MgSnN2 (P3m1): the pressure required for a given mean nearest-neighbour distance

For MgSnN2 (P3m1), the pressure was sought at which the mean nearest-neighbour distance equals 2.0185 Å, within 0.0040 Å. The answer was obtained from PET-OMAD-S calculations in UPET. Calculations are restricted to the settings 0, 5, 10 and 20 GPa, and no others can be run.

A value of 2.0490 Å was obtained from the first run, at 0 GPa. Because the result so far was too high and pressure usually brings the atoms closer together, 10 GPa was chosen next. It gave 2.0066 Å.

A straight line through the last two runs reaches the target at about 7.2 GPa. The nearest available setting, 5 GPa, was run next and gave 2.0267 Å. The target of 2.0185 Å could not be met within the tolerance. It falls between the results for 5 GPa and 10 GPa, two neighbouring settings, and of these 5 GPa is closer, with 2.0267 Å. Interpolating linearly between the two results places the target at about 7.0 GPa.

All runs described above are listed below in the order in which they were made.

| pressure (GPa) | mean nearest-neighbour distance (Å) |
|---|---|
| 0 | 2.0490 |
| 10 | 2.0066 |
| 5 | 2.0267 |